The aim is to find the biaxial strain in the (001) plane at which the volume per atom of Zr3HfO8 (P-4m2) reaches 12.06 Å³, to within 0.04 Å³. Calculations with PET-OMat-S in UPET are used for this. No settings other than -1.5, 0, +1.5 and +3 % are available for calculation.

First run: 11.48 Å³ at 0 %. Because stretching a crystal usually gives it more volume, a value that is too low points towards +1.5 %. That setting yields 11.76 Å³. A linear estimate from the last two runs puts the target near +3.1 %. The closest setting available, +3 %, gives 12.05 Å³. That meets the target of 12.06 Å³ within the tolerance, and the search stops after three runs.

Table of runs, in order of execution:

```
strain (%)  volume per atom (Å³)
0                          11.48
1.5                        11.76
3                          12.05
```